## Finding the biaxial strain in the (110) plane that gives C (diamond) a set strain normal to the plane

LDA calculations in CP2K 2026.2 are used to find the biaxial strain in the (110) plane at which C (diamond) has a strain normal to the plane of -0.158 %, to within 0.040 %. Calculations can be done at -3, -1.5, +1.5 and +3 % only.

The first run, at -1.5 %, gives 0.223 %. Current value: too high. It is known that a crystal that is stretched in a plane usually gets thinner across it. This points to +3 % as the next setting, and it gives -0.337 %. Drawing a straight line through the last two results gives about +1.6 %. +1.5 % is the nearest setting and yields -0.184 %. This is within the tolerance, so the search ends.